**Search among crystals of space group C2/m that contain nitrogen for a target effective hole mass**

Which of 10 crystals of space group C2/m that contain nitrogen has an effective hole mass of 0.426 mₑ, within 0.010 mₑ, is determined with PBEsol in the unnamed code, the effective hole mass being calculated for one candidate at a time.

The table below lists the band gap of the candidates as known from earlier calculations.

| candidate | band gap (eV) |
|---|---|
| Ta2ZnCd3N6 | 0.9 |
| Y6AlInN8 | 0.6 |
| SiGe4SnN8 | 1.4 |
| Sc2Al2InN5 | 1.7 |
| Mg2TaN3 | 1.1 |
| Y2Sc2InN5 | 0.7 |
| YAlN2 | 0.6 |
| Sc3Al2N5 | 0.5 |
| Sc4AlGaN6 | 0.6 |
| Ca2TaN3 | 0.8 |

It is known from earlier results for crystals of space group C2/m that contain nitrogen that the effective hole mass is mostly larger when the band gap is larger. The search is directed accordingly.

An effective hole mass of 0.684 mₑ is obtained for the first candidate, Y6AlInN8.

Since the target has been exceeded, Sc3Al2N5 is chosen for its smaller band gap of 0.5 eV, and it gives 0.419 mₑ.

The target value of 0.426 mₑ is reached with this crystal, after two runs in total.